Task: find the biaxial strain in the (001) plane that gave BaZrO3 (cubic perovskite) a minimum optical phonon frequency of 128.8 cm⁻¹, to within 1.0 cm⁻¹. The calculations were done with rigid-ion Morse in LAMMPS. Only 0, +1.5, +3 and +4.5 % were open to calculation, so the answer had to be chosen from among these values.

The first run, at 0 %, gave 134.6 cm⁻¹.

With the first run at the end of the available range and its result too high, every remaining candidate lay on one side. We took +1.5 % next and obtained 128.3 cm⁻¹. This was within the tolerance of the target, and the search ended after two runs.